We search for the shear strain between [11-20] and [1-100] that gives Ga2AsP (P3m1) a minimum direct gap of 1.39 eV within 0.01 eV. The minimum direct gap is calculated with G0W0@PBEsol in VASP 6.6.1. The structures were not relaxed with the method used here but with PBEsol. Only the settings 0, +1.5, +3 and +4.5 % are available for calculation.

Starting at 0 %, the result is 1.52 eV.
A value that is too high at the end of the range leaves only one direction open. This was the case for the first run. The next run used +3 %. The calculation gave 1.39 eV.
The target is met within the tolerance. The search ends with this run.